**Search among crystals of space group P3m1 for a given maximum zone-centre phonon frequency without LO shift**

Among 11 crystals of space group P3m1, one is sought whose maximum zone-centre phonon frequency without LO shift lies within 20 cm⁻¹ of 498 cm⁻¹. The maximum zone-centre phonon frequency without LO shift is obtained candidate by candidate from PBEsol calculations in VASP. For each candidate, the bulk modulus has already been calculated. The values are as follows.

```
candidate,bulk modulus (GPa)
CaLiGaAs2,51.3
MgZnCd2Te4,41.3
YGaInN3,181.8
Zn6TeS5,71.9
Al4SbAs3,66.0
Cu2BrCl,56.9
Al4As3P,75.7
AlIn2N3,151.6
AlIn2P2N,86.2
Mg4TiSiO8,115.8
InBSb2,57.1
```

For crystals of space group P3m1, earlier calculations indicate that the maximum zone-centre phonon frequency without LO shift is mostly higher where the bulk modulus is higher. The selection of candidates follows this trend. MgZnCd2Te4 is taken first. Its maximum zone-centre phonon frequency without LO shift is 267 cm⁻¹. With the result below the target, AlIn2P2N follows, having a bulk modulus of 86.2 GPa, which is higher. Its result is 510 cm⁻¹. That result is within the tolerance, and this crystal is therefore the one sought.